The aim was to find the biaxial strain in the (0001) plane at which the minimum direct gap of Ge3N4 (P6_3/m) reached 1.4 eV, within 0.1 eV. Each run was a PW91 calculation in SIESTA. All crystal structures came from an earlier relaxation with PBE. Only -1, -0.5, 0, +0.5 and +1 % were available as settings for the runs.

The starting point was 0 %, where the value came out as 1.7 eV.

Since the result was too high and a single run did not show the direction, -0.5 % was tried next. The value there was 1.8 eV.

From the last two runs, a linear estimate placed the target near +1.50 %. The closest setting that could be used was +1 %, where the value was 1.4 eV.

Since this lay within the tolerance, the search was complete.